# Finding the share of Si replaced by Hf for a target mean nearest-neighbour distance in SiO2 (rutile)

The task is to find the share of Si replaced by Hf that gives SiO2 (rutile) a mean nearest-neighbour distance of 1.817 Å. The result may differ from the target by 0.001 Å. Each run uses MACE-MPA-0 in MACE. Calculations are available only at 0, 25, 50, 75 and 100 %.

We begin with a run at 75 %. This gives 1.926 Å. This value is too high. One run does not show which way to go. A second run is therefore made at 50 %. It gives 1.819 Å. The value moved toward the target without reaching it. The search continues in the same direction at 25 %. It yields 1.817 Å. The result lies within the tolerance. The search took three runs in total.